### Search over share of Se replaced by Te for a target Young's modulus of ZnSe (zinc blende)

Calculations with UPET at the PET-OMAD-S level are used to find the share of Se replaced by Te at which ZnSe (zinc blende) has a Young's modulus of 68.33 GPa ± 0.70 GPa. The permitted settings are 0, 25, 50, 75 and 100 %. No other values can be requested.

Starting value: 69.68 GPa at 25 %. Above target, direction unknown. Next run at 0 %: 72.91 GPa.

The last step moved away from the target. The next run is on the other side, at 50 %, and gives 66.09 GPa. Result: no setting within the tolerance. Neighbouring settings 25 % and 50 % give values on either side of 68.33 GPa. The nearer one is 25 %, at 69.68 GPa. Interpolating linearly, 68.33 GPa would be reached at about 34 %.